The question is which of 12 crystals that contain aluminium has a minimum direct gap of 1.03 eV, within 0.20 eV. The minimum direct gap is calculated for one candidate at a time with WC in Quantum ESPRESSO 7.5. Before these calculations, the structures had been relaxed with a different method, r2SCAN. For each candidate, the known mean atomic mass is given in the following table.

| candidate | structure | mean atomic mass (u) |
|---|---|---|
| CsAlC2O6 | R-3 | 28.0 |
| Al3GaAs3P | R3m | 50.8 |
| AlAgSe2 | I-42d | 73.2 |
| AlInO3 | R3c | 38.0 |
| SrAlSiH | P3m1 | 35.9 |
| LaAl2BiO6 | P4/mmm | 49.8 |
| La2ScAlSe6 | P4/mmm | 82.4 |
| AlGaAg2O4 | P-3m1 | 47.1 |
| TaAl2BiO8 | P2 | 47.7 |
| Sc3Al3Ga2N8 | Cmm2 | 29.2 |
| LiAlC2O6 | R-3 | 15.4 |
| Al2InBN4 | P3m1 | 29.5 |

To choose the next candidate, it helps that for crystals that contain aluminium a higher mean atomic mass has mostly gone with a smaller minimum direct gap in earlier results.

The first candidate, AlGaAg2O4, gives 2.17 eV.

The value is above the target. A crystal with a higher mean atomic mass is needed, so I took Al3GaAs3P (mean atomic mass of 50.8 u), and it gives 1.29 eV.

This is too high. Going to a higher mean atomic mass leads to AlAgSe2, at 73.2 u, which gives 1.07 eV.

So this is the one, and the search ends after three runs.